**Finding a target transverse speed of sound among crystals of space group P-4m2 that contain carbon**

We search 16 crystals of space group P-4m2 that contain carbon for a transverse speed of sound of 2.57 km/s, within 0.10 km/s, calculating one candidate at a time with MACE-MPA-0 in MACE.

The mean atomic mass is known for all candidates. The table collects it.

```
candidate	mean atomic mass (u)
NbSi3C4	28
Al2CS	25
ZrSnC2	58
WGeC2	70
VWC2	65
Mg2Co3Cu3C2	44
NbSnC2	59
GeC3	27
SiSnC2	43
Al2CO	20
TaSnC2	81
Ge3C	57
WSiC2	59
SiC3	16
NbSiC2	36
TaSiC2	58
```

Among crystals of space group P-4m2 that contain carbon, a higher mean atomic mass mostly goes with a lower transverse speed of sound, according to earlier results. This guides our next pick. Our first choice, ZrSnC2, yields 1.99 km/s. The value is too low. Next comes Ge3C, whose mean atomic mass of 57 u is lower, and it gives 2.56 km/s. That value matches the target, 2.57 km/s, and the search ends after two runs.